## Matching a wanted effective hole mass among crystals that contain selenium

We have 11 crystals that contain selenium and want one with an effective hole mass of 0.31 mₑ, give or take 0.03 mₑ. Each candidate gets its own r2SCAN+rVV10 calculation in the unnamed plane-wave code.

Each candidate's minimum direct gap comes from earlier calculations and appears in the table below.

```json
[
  {"candidate": "Zn2HgSe3", "structure": "P1", "minimum direct gap (eV)": 0.90},
  {"candidate": "Ge4TeSeS2", "structure": "Pm", "minimum direct gap (eV)": 1.04},
  {"candidate": "Zr2SeS3", "structure": "P3m1", "minimum direct gap (eV)": 1.37},
  {"candidate": "NaAgSe", "structure": "P4/nmm", "minimum direct gap (eV)": 0.52},
  {"candidate": "MgSc2Se4", "structure": "R-3m", "minimum direct gap (eV)": 2.19},
  {"candidate": "WMoTeSe3", "structure": "Cm", "minimum direct gap (eV)": 1.21},
  {"candidate": "Zn2Cd2SeS3", "structure": "P3m1", "minimum direct gap (eV)": 1.31},
  {"candidate": "ZnSiPbSe4", "structure": "I-4", "minimum direct gap (eV)": 1.67},
  {"candidate": "Mo2TeSeS2", "structure": "P3m1", "minimum direct gap (eV)": 1.21},
  {"candidate": "ZnPbSe2", "structure": "P3m1", "minimum direct gap (eV)": 1.64},
  {"candidate": "Sn4Se3S5", "structure": "Cm", "minimum direct gap (eV)": 1.39}
]
```

Earlier data on crystals that contain selenium suggest that the minimum direct gap and the effective hole mass rise together: a larger minimum direct gap mostly comes with a larger effective hole mass. The choice of candidates follows this.

We begin with Zn2Cd2SeS3, which gives 0.45 mₑ.

That is too high, so we pick a crystal with a smaller minimum direct gap: Ge4TeSeS2, with 1.04 eV. It gives 0.33 mₑ.

That matches the target of 0.31 mₑ, and the search ends after two runs.